### Matching the strain normal to the plane of AlNi (CsCl type) to a target value through the biaxial strain in the (110) plane

At which biaxial strain in the (110) plane does the strain normal to the plane of AlNi (CsCl type) come to 0.579 %, within 0.100 %? This is determined with PBEsol in VASP. Calculations are available for -1.6, -0.8, +0.8 and +1.6 % only.

A first run at −1.6 % gives 1.107 %. So far the value is too high. −0.8 % is tried next, since a crystal that is stretched in a plane usually gets thinner across it. It gives 0.554 %. The target is thus met within the tolerance after two runs.